A crystal with a set Debye temperature, chosen from crystals of space group P2 that contain oxygen

Among 15 crystals of space group P2 that contain oxygen, the aim is to find a crystal with a Debye temperature of 436 K, within 10 K. The calculations use SevenNet-l3i5 in SevenNet 0.13.0 and treat one candidate at a time. Earlier calculations provide the volume per atom for every candidate, as listed in the table.

| candidate | volume per atom (Å³) |
|---|---|
| Y2TaNbO8 | 12.7 |
| LuTa2InO8 | 12.6 |
| HfSi2GeO8 | 10.6 |
| SnSiO4 | 15.9 |
| Co2WTeO8 | 11.5 |
| ZrHfSiGeO8 | 10.4 |
| LaLuTa2O8 | 13.3 |
| LaYTa2O8 | 13.4 |
| Sc2TaNbO8 | 12.0 |
| LaYNb2O8 | 13.4 |
| SiGe2PbO8 | 10.2 |
| SiGe2SnO8 | 9.8 |
| Li6BiAsO8 | 9.8 |
| HfGe2SnO8 | 11.0 |
| LuYTa2O8 | 12.6 |

Since earlier results for crystals of space group P2 that contain oxygen show that those with a larger volume per atom mostly have a lower Debye temperature, the volume per atom of each candidate offered a guide to where its Debye temperature would lie.

The first result is that of LaYTa2O8: 391 K. The result lies below the target. The next candidate therefore has a smaller volume per atom: Y2TaNbO8, at 12.7 Å³, which gives 445 K. This crystal is the one that was looked for, and the search ends after two runs.